### Screening crystals of the CsCl type for a given maximum zone-centre phonon frequency without LO shift

The aim is to find, among 10 crystals of the CsCl type, one whose maximum zone-centre phonon frequency without LO shift equals 214 cm⁻¹ within 6 cm⁻¹. Candidates are calculated one at a time with PBEsol, using VASP.

The following table lists the mean nearest-neighbour distance of the candidates, taken from earlier calculations.

| candidate | mean nearest-neighbour distance (Å) |
|---|---|
| RbI | 3.772 |
| BePd | 2.424 |
| WMo | 2.722 |
| InPd | 2.813 |
| HfZn | 2.819 |
| CoOs | 2.510 |
| CsI | 3.908 |
| KI | 3.665 |
| HfCo | 2.688 |
| InGe | 3.049 |

For crystals of the CsCl type, earlier results indicate that the maximum zone-centre phonon frequency without LO shift is mostly lower where the mean nearest-neighbour distance is larger. This trend guides the search. The calculation begins with BePd and yields 383 cm⁻¹. Since the result exceeds the target, the next candidate has a larger mean nearest-neighbour distance. This is KI (3.665 Å), which gives 75 cm⁻¹. Linear estimation from the last two results points to a mean nearest-neighbour distance of about 3.105 Å. We take InGe, whose mean nearest-neighbour distance of 3.049 Å is the closest available, and obtain 105 cm⁻¹. To raise the result, we select CoOs, with a smaller mean nearest-neighbour distance of 2.510 Å. Its value is 212 cm⁻¹. It is the crystal that was looked for, and the search ends here.